The question was which of 11 crystals that contain zinc had an effective electron mass of 0.114 mₑ, within 0.010 mₑ. The effective electron mass was calculated for one candidate at a time with GLLB-SC in GPAW 26.7.0. All crystals were taken in structures that had already been relaxed with r2SCAN. Values of minimum direct gap from earlier calculations were available for all candidates and are given below.

\begin{tabular}{lrr}
\hline
candidate & structure & minimum direct gap (eV) \\
\hline
Zn2GeSnO6 & R3 & 3.92 \\
Zn3SeS2 & P3m1 & 2.58 \\
Mg2ZnO3 & P-3m1 & 5.73 \\
Zn8TeSe3S4 & P3m1 & 0.81 \\
ZnCd2HgS4 & Pm & 1.78 \\
MgHf2ZnO6 & R3 & 7.56 \\
ZnCN2 & R-3m & 4.81 \\
Zn3HgSe2S2 & Cm & 1.55 \\
MgZnHgS3 & P3m1 & 1.95 \\
ZnGeN2 & R-3m & 2.08 \\
ZnSnN2 & Pna2\_1 & 0.90 \\
\hline
\end{tabular}

The choice of candidates followed earlier results for crystals that contain zinc, in which a larger minimum direct gap mostly came with a larger effective electron mass. Mg2ZnO3 was calculated first. Its effective electron mass was 0.390 mₑ. A candidate with a smaller minimum direct gap was needed because the result was too high. Zn3SeS2, with 2.58 eV, gave 0.174 mₑ. A linear estimate from the last two results placed the target near a minimum direct gap of 1.71 eV. The closest candidate left was ZnCd2HgS4, with 1.78 eV, which gave 0.146 mₑ. A straight line through the last two results put the target at a minimum direct gap of about 0.87 eV. Of the remaining candidates, ZnSnN2 came nearest, at 0.90 eV, and it gave 0.081 mₑ. From the last two results, a straight line gave a minimum direct gap of about 1.35 eV for the target. Zn3HgSe2S2, at 1.55 eV, was the nearest remaining crystal and gave 0.120 mₑ. The search ended here, since this was the crystal that had been sought.